Calculations with PBEsol, run in the unnamed code, are used here to find which of 13 crystals of space group P31m has a band gap of 0.8 eV, within a tolerance of 0.1 eV, testing one candidate at a time.

For each of the candidates, the formation energy is known from previous calculations:

```
candidate      formation energy (eV/atom)
Al5InAs6                          -0.3914
Sc3Al3In5BN12                     -0.7548
AlGa3In2Sb6                       -0.0835
Mg5CdTe6                          -0.7510
Cd6Se5S                           -0.5793
B6PN5                             -0.8682
Zn5CdTe3Se3                       -0.5029
Mg3Zn2CdO6                        -1.9850
Si2SnC                             0.3248
Al5GaN6                           -1.3229
Y3Ti5CdSi6                        -0.3978
Zn2CdSn3Se3S3                     -0.3961
In6SbAs2P3                        -0.1526
```

Among crystals of space group P31m, a higher formation energy has mostly gone together with a smaller band gap in earlier results, and the search makes use of this. First in line is Al5InAs6, with a result of 1.5 eV. This is too high, so the next candidate should have a higher formation energy: AlGa3In2Sb6, with -0.0835 eV/atom. It gives 0.0 eV. Joining the last two results with a straight line points to a formation energy near -0.2477 eV/atom. The closest remaining candidate is In6SbAs2P3, at -0.1526 eV/atom, which yields 0.0 eV. So the search ends without finding the crystal it was looking for. Taken together, the earlier results and the search rule narrow the formation energy down to between -0.3914 eV/atom and -0.1526 eV/atom, a window that none of the remaining candidates enters. The nearest approach to the target of 0.8 eV was made by Al5InAs6, with 1.5 eV.